# Screening crystals of space group P-6 for a target longitudinal speed of sound

Task: among 15 crystals of space group P-6, find one with a longitudinal speed of sound of 7.3 km/s ± 0.1 km/s. Each candidate is calculated separately with MACE-MPA-0 in MACE. For every candidate, the mean nearest-neighbour distance is already available from previous calculations and is listed below.

| candidate | mean nearest-neighbour distance (Å) |
|---|---|
| Ta2MoN3 | 2.0478 |
| Pd3Ir3Si2Ge | 2.4709 |
| Ni6AsP2 | 2.2958 |
| Ti3Si3N8 | 1.7866 |
| Hf3Rh3SiGe2 | 2.5848 |
| TaNb4VN6 | 2.0723 |
| LiMgPt4 | 2.7526 |
| Ge3Sn3N8 | 1.9083 |
| Y3Al3Ni2Pd | 2.7169 |
| Co3Pd3Si2Ge | 2.3764 |
| Pt6SiGe2 | 2.4924 |
| Hf3Rh3Si2Ge | 2.5909 |
| La2Br3Cl3 | 3.0214 |
| Pd3Pt3Si2Ge | 2.4973 |
| Hf3Co3Si2Ge | 2.5176 |

The mean nearest-neighbour distance serves as a guide here, since earlier results for crystals of space group P-6 show that a larger mean nearest-neighbour distance mostly comes with a lower longitudinal speed of sound. The calculation for LiMgPt4, the first candidate, yields 3.9 km/s. The value falls short of the target, so the next candidate has a smaller mean nearest-neighbour distance. Ti3Si3N8, at 1.7866 Å, gives 7.3 km/s. This crystal matches the target value 7.3 km/s, so the search stops after two runs.